Which of 13 films that contain lithium has an electron affinity of 3.22 eV, within 0.10 eV? Candidates are calculated one by one, using HSE06@PBE in GPAW 26.7.0. The geometries used here are those obtained from an earlier relaxation with PBE.

Earlier calculations give the following values of band gap for the candidates.

```json
[
  {"candidate": "Li2Zn3InN3(110)", "crystal structure": "–", "film": "10 Å, In at the surface", "band gap (eV)": 1.7},
  {"candidate": "LiAgF2(110)", "crystal structure": "I-42d", "film": "5.5 Å", "band gap (eV)": 4.0},
  {"candidate": "Li6TeO6(10-11)", "crystal structure": "R-3", "film": "5.0 Å", "band gap (eV)": 4.3},
  {"candidate": "LiO(11-20)", "crystal structure": "P6_3/mmc", "film": "6.3 Å", "band gap (eV)": 4.4},
  {"candidate": "Li2O(111)", "crystal structure": "antifluorite", "film": "10.7 Å", "band gap (eV)": 4.3},
  {"candidate": "LiBeP(100)", "crystal structure": "P4/nmm", "film": "9.0 Å", "band gap (eV)": 2.0},
  {"candidate": "Li2IrReO6(11-20)", "crystal structure": "R-3", "film": "5.1 Å", "band gap (eV)": 1.6},
  {"candidate": "LiTaO3(11-20)", "crystal structure": "R3c", "film": "5.2 Å", "band gap (eV)": 5.6},
  {"candidate": "Li2SO4(001)", "crystal structure": "P2_1/c", "film": "8.0 Å", "band gap (eV)": 7.4},
  {"candidate": "Li2NbSbO6(11-20)", "crystal structure": "R-3", "film": "10.4 Å", "band gap (eV)": 3.9},
  {"candidate": "Li2Nb2SeO5(10-11)", "crystal structure": "–", "film": "9 Å, Se at the surface", "band gap (eV)": 3.4},
  {"candidate": "LiNbO3(10-11)", "crystal structure": "R-3", "film": "4.3 Å", "band gap (eV)": 5.0},
  {"candidate": "LiAlO2(11-20)", "crystal structure": "R-3m", "film": "8.5 Å", "band gap (eV)": 5.2}
]
```

For films that contain lithium, previous results indicate that the electron affinity is mostly smaller where the band gap is larger. The choice of the next candidate follows this trend.

We began with Li6TeO6(10-11), which gives 1.77 eV.

Next comes Li2Zn3InN3(110), chosen for its smaller band gap of 1.7 eV because the last result was too low, and it yields 3.19 eV.

That matches the target of 3.22 eV, so this is the crystal being looked for.